## Finding the strain along [0001] under uniaxial stress that gives Co3Ge2Se2 (R-3m) a chosen density

For Co3Ge2Se2 (R-3m), the density depends on the strain along [0001] under uniaxial stress. We look for the setting that gives 7.533 g/cm³, within 0.008 g/cm³, using PET-OMat-S in UPET. Runs can only be made at -2.4, -1.2, 0, +1.2 and +2.4 %.

At 0 %, the starting point, the value comes out as 7.549 g/cm³. Here the result is too high. Since stretching a crystal usually lowers its density, we can tell where to look rather than guess. The next run uses +1.2 %, and it yields 7.507 g/cm³. No setting gives a result within the tolerance. The target, 7.533 g/cm³, lies between the results for the neighbours 0 % and +1.2 %. The closer of these is 0 %, at 7.549 g/cm³. If we interpolate linearly, the target would be reached at about +0.5 %.